**Search over the pressure for a target shortest interatomic distance in CaF2 (fluorite)**

Calculations with PBEsol (unnamed code) are used to find the pressure that brings the shortest interatomic distance of CaF2 (fluorite) to 2.355 Å, within 0.004 Å. Calculations are available only at the following settings: -2, -1, 0, 0.3, 0.7, 3, 5, 7.5 and 10 GPa.

Starting at 0 GPa, the calculation returns 2.347 Å.

The current value is too low. Since pressure usually brings the atoms closer together, the next run uses -1 GPa and gives 2.356 Å.

As this is within tolerance of the target value, no further runs are needed.